The target for KH (rock salt) is a density of 1.72 g/cm³, within 0.02 g/cm³. The setting to find is the pressure, and PET-OMAD-S calculations in UPET 0.3.1 are used for it. The choice is limited to 0, 1.5, 3 and 6 GPa. Settings in between can't be run.

The search begins at 0 GPa, with a result of 1.51 g/cm³.

The value so far is too low. Since pressure raises the density, the next setting to try is 3 GPa. It gives 1.76 g/cm³.

With 0 GPa and 3 GPa on opposite sides of the target, the next run is at 1.5 GPa, which gives 1.66 g/cm³.

This search comes up empty. The results for 1.5 GPa and 3 GPa, which are next to each other, bracket 1.72 g/cm³, but neither is within the tolerance. 3 GPa gets closest, at 1.76 g/cm³. A straight line between them crosses the target at roughly 2.4 GPa.